We look for a crystal among 10 crystals that contain carbon with a longitudinal speed of sound of 6.118 km/s. A result within 0.100 km/s counts. Each candidate is calculated on its own with PET-OMat-S in UPET 0.3.1. Below is the known mean atomic mass for each candidate.

| candidate | structure | mean atomic mass (u) |
|---|---|---|
| Ge13C3 | Cm | 61 |
| Mn2Cr2C | P4/mmm | 45 |
| NbSiC2 | P-4m2 | 36 |
| TiCo3C | Pm-3m | 47 |
| MoSiC2 | P6_3mc | 37 |
| Zr2Hf2CN3 | C2/m | 74 |
| HfTa3C4 | P4/mmm | 96 |
| TiCrAlC | P-3m1 | 35 |
| Ti4AlCN4 | R3m | 29 |
| Ti7CN6 | R-3m | 31 |

Among crystals that contain carbon, a higher mean atomic mass mostly goes with a lower longitudinal speed of sound. This is known from earlier results. It guided my choice.

The first candidate is MoSiC2. Its longitudinal speed of sound comes out as 7.500 km/s. Since the result is too high, we look for a higher mean atomic mass. Ge13C3 has 61 u. Its result is 5.069 km/s. We draw a straight line through the last two results. It meets the target at a mean atomic mass of about 51 u. The nearest remaining crystal is TiCo3C (47 u). Its result is 6.431 km/s. The search ends here without a match. From the results so far and the search rule, the wanted crystal should have a mean atomic mass between 47 u and 61 u. None of the untried candidates has a mean atomic mass in this range. The closest result was that of TiCo3C, with 6.431 km/s.